Here is the question. At which strain along [0001] under uniaxial stress does the birefringence of Al3AsP2 (P3m1) reach -0.05, within 0.01? We answer it with PBE calculations in VASP 6.6.1. Nothing between the listed points is computed. The available settings are -3.6, -2.4, -1.2 and 0 %.

We start at 0 %. The result is 0.00.
With the extreme setting yielding an excessive value in the first run, the remaining candidates all lie on a single side. The subsequent calculation at -2.4 % returns -0.03.
Use the last two points for a linear estimate. That gives about -4.0 %. The available setting nearest to it is -3.6 %, with -0.05.
That is close enough to the target. The search took three runs.

Below is the full list of runs. Each row is one run, in the order it was made.

```
strain (%)  birefringence, extraordinary less ordinary index
0                                                       0.00
-2.4                                                   -0.03
-3.6                                                   -0.05
```